### Choosing one of the crystals that contain tantalum by its density of states near the Fermi level

I tried to identify which of 16 crystals that contain tantalum has a density of states near the Fermi level matching 0.39 states/eV per atom within 0.02 states/eV per atom. For this I ran r2SCAN calculations in the unnamed code, one candidate at a time.

For each candidate, the volume per atom is known from earlier calculations, as shown in the following table.

| candidate | volume per atom (Å³) |
|---|---|
| Ta2Nb3P5 (C2/m) | 16.29 |
| TiTaNb2C4 (P4mm) | 10.97 |
| Ti3TaAl2N2 (P3m1) | 13.24 |
| TaAlNiCu (P4mm) | 13.31 |
| TiTaAl2 (Pmmm) | 16.26 |
| TaN (zinc blende) | 13.26 |
| TiTaCN (P3m1) | 10.38 |
| ZrTiTa2Si4 (Pmm2) | 15.99 |
| TaMoN2 (Imm2) | 10.43 |
| TaW6 (Fmmm) | 16.14 |
| Ta2NbSiC4 (P3m1) | 13.13 |
| Ta5V (Cmmm) | 17.33 |
| TiTa3C4 (I4/mmm) | 10.88 |
| Ta4Al3 (P6/mmm) | 16.55 |
| TaAlIr2 (P4/mmm) | 14.61 |
| Ta2WN3 (P-6) | 11.19 |

Among crystals that contain tantalum, a larger volume per atom mostly goes with a higher density of states near the Fermi level, according to earlier results. This helped me decide which candidate to try.

The search started with TaMoN2, whose density of states near the Fermi level turned out to be 0.34 states/eV per atom. This was too low, so I chose a crystal with a larger volume per atom next: TiTa3C4, whose volume per atom is 10.88 Å³. It gave 0.29 states/eV per atom. With TiTa3C4, the search moved away from the target instead of closer, so the volume per atom is not all that counts. I still went on with the search. To bring the result up, I went to Ta2WN3, which has a larger volume per atom (11.19 Å³). Its result was 0.36 states/eV per atom. Since the result was below the target, I moved to a larger volume per atom and tried Ta2NbSiC4 (13.13 Å³), which gave 0.28 states/eV per atom. The result for Ta2NbSiC4 moved away from the target, against the rule of thumb, so the volume per atom is clearly not all that matters. I continued the search anyway. Because the result was too low, I looked for a larger volume per atom and chose TaAlIr2 at 14.61 Å³. I got 0.40 states/eV per atom. I took this crystal as the answer, having made five runs.